## Finding the pressure that gives GeC (P6_3/mmc) a chosen lattice parameter c

At what pressure does GeC (P6_3/mmc) reach a lattice parameter c of 6.668 Å, to within 0.020 Å? Calculations with LDA in GPAW answer this. The runs are restricted to 0, 0.5, 1, 1.5 and 2 GPa. No other settings can be used.

The first run, at 0 GPa, gives 6.940 Å. The current value is too high. It is known that pressure usually shortens the lattice parameters, so 1 GPa is the sensible next step. The run at 1 GPa gives 6.752 Å. On a straight line through the two most recent points, the target would be met at about 1.45 GPa. The closest available setting, 1.5 GPa, gives 6.678 Å. This meets the target of 6.668 Å within the tolerance, so no further runs are needed.